This entry tracks a search over biaxial strain in the (010) plane for Ge11Sn5 (Pmm2). The target is a volume per atom of 26.2 Å³ within 0.1 Å³, and each run uses MACE-MPA-0 in MACE 0.3.16. We can run at -1.5, -0.75, 0, +0.75 and +1.5 %, with nothing in between.

A first run is made at +0.75 % and gives 26.9 Å³. Result too high at this point. It is known that stretching a crystal usually gives it more volume. Following that, 0 % was tried and gave 26.7 Å³. The target should fall at about −1.88 %, going by a straight line through the last two runs. −1.5 % is the nearest available choice and gives 26.2 Å³. Close enough to 26.2 Å³. Done after three runs.